The question is which of 11 crystals of space group C2 has an effective hole mass of 2.92 mₑ, within 0.10 mₑ. It is answered by calculating the effective hole mass of the candidates one by one, with PBE in Quantum ESPRESSO. From earlier calculations, the band gap is already available for every candidate. These values are shown below.

```
candidate     band gap (eV)
ZnGa4HgS8             1.615
SiGe3O8               3.636
LuScGe2O7             4.008
Zn2Ge2AsP3            0.868
Li4AlGa2InO8          2.833
Al2B3P5               1.039
Al2B3As5              0.992
Al7Sb4P3              1.198
MgSc6HfO12            3.915
Ga6AsP5               1.316
Al2B3Sb5              0.714
```

The choice of candidates can be guided by earlier results for crystals of space group C2. In those, the effective hole mass was mostly larger when the band gap was larger. The search is started with Zn2Ge2AsP3. Its effective hole mass comes out as 0.15 mₑ. A larger band gap should bring the value up, so MgSc6HfO12 is chosen, with 3.915 eV. Its result is 3.07 mₑ. A linear estimate from the last two results gives a band gap of about 3.758 eV for the target. Among those left, SiGe3O8 is nearest with 3.636 eV. It gives 2.96 mₑ. Since the result is close enough to the target, 2.92 mₑ, this crystal is taken as the answer.